### Search for a target density of states near the Fermi level among films with (001) faces that contain germanium

This section looks for a density of states near the Fermi level of 0.58 states/eV per atom, to within 0.02 states/eV per atom, among 11 films with (001) faces that contain germanium. The density of states near the Fermi level of each candidate is computed separately with PBEsol in the unnamed plane-wave code. The following table gives each candidate with its mean nearest-neighbour distance, taken from earlier calculations.

| candidate | crystal structure | film | mean nearest-neighbour distance (Å) |
|---|---|---|---|
| Ti2PdSi2Ge(001) | – | 9 Å, Pd at the surface | 2.5409 |
| NiPdSiGe(001) | P2_1 | 11.1 Å | 2.3671 |
| Th3Sc2Ge10(001) | – | 10 Å, Sc at the surface | 2.6859 |
| Ti2Si2GeC(001) | – | 9 Å, C at the surface | 2.0596 |
| Ni2SiGe(001) | P2_1 | 4.6 Å | 2.3290 |
| CoNi2PtSi2Ge2(001) | – | 9 Å, Pt at the surface | 2.3552 |
| CoNi2IrSi2Ge2(001) | – | 9 Å, Ir at the surface | 2.3277 |
| AlNi4Ge3(001) | – | 12 Å, Al at the surface | 2.3199 |
| Ti2VSi2Ge(001) | – | 9 Å, V at the surface | 2.4975 |
| Ti2Ta2NbSi2Ge2(001) | – | 13 Å, Ti at the surface | 2.6046 |
| Pd4Si3Ge(001) | – | 12 Å, Ge at the surface | 2.4208 |

The choice is guided by earlier results for films with (001) faces that contain germanium, in which a larger mean nearest-neighbour distance mostly coincides with a higher density of states near the Fermi level.

The search begins with Pd4Si3Ge(001). Its density of states near the Fermi level is 0.39 states/eV per atom. The result falls short of the target. The next candidate therefore has a larger mean nearest-neighbour distance: Ti2Ta2NbSi2Ge2(001) (2.6046 Å), which gives 0.95 states/eV per atom. A straight line through the last two results puts the target at a mean nearest-neighbour distance of about 2.4832 Å. Of the remaining candidates, Ti2VSi2Ge(001) comes nearest (2.4975 Å) and gives 0.95 states/eV per atom. For the target of 0.58 states/eV per atom, the computed values and the search rule place the required mean nearest-neighbour distance between 2.4208 Å and 2.4975 Å. No remaining candidate has mean nearest-neighbour distance in this range, so the search was stopped after three runs. The nearest value obtained was 0.39 states/eV per atom, for Pd4Si3Ge(001).